## Search among crystals of space group P-4m2 that contain oxygen for a crystal with a specified density

From 11 crystals of space group P-4m2 that contain oxygen, a crystal with a density of 4.279 g/cm³, within 0.300 g/cm³, was sought. Each candidate was calculated individually with PBE in VASP.

The search was guided by the known mean atomic mass of each candidate, given in the table below.

| candidate | mean atomic mass (u) |
|---|---|
| Ta2GeO | 112.63 |
| HfSnO4 | 60.20 |
| Bi2TeO3 | 98.93 |
| HfPb5O2 | 155.81 |
| BaTa3O2 | 118.70 |
| Y2SiO | 55.47 |
| Y2Si3O | 46.34 |
| LaO4 | 40.58 |
| La2Bi2S4OF | 85.90 |
| Hf2TaO3 | 97.65 |
| Nb2SiO3 | 43.65 |

For crystals of space group P-4m2 that contain oxygen, previous results indicated that a higher mean atomic mass was mostly accompanied by a higher density. This trend was used to choose the next candidate.

1. The search began with Bi2TeO3, which gave 9.203 g/cm³.
2. Since the value exceeded the target, the next candidate had a lower mean atomic mass. This was LaO4 (40.58 u), which gave 3.074 g/cm³.
3. A linear estimate from the two most recent results put the target near a mean atomic mass of 52.05 u. The closest remaining candidate was Y2SiO, with 55.47 u, which yielded 4.439 g/cm³.

With this result, the crystal that was looked for had been found.